## Finding the pressure that gives WMo (Cmme) a set density

At which pressure does WMo (Cmme) reach a density of 15.11 g/cm³, within 0.03 g/cm³? PET-OMat-S calculations in UPET 0.3.1 answer this. The search is restricted to the settings 0, 3, 6 and 12 GPa.

Start at 0 GPa, which gives 14.53 g/cm³.

So far the value is too low, and pressure raises the density. This points to 3 GPa, giving 14.69 g/cm³.

Drawing a straight line through the last two results gives roughly 10.9 GPa. The closest setting, 12 GPa, yields 15.13 g/cm³.

The target of 15.11 g/cm³ is met within the tolerance, and the search stops here.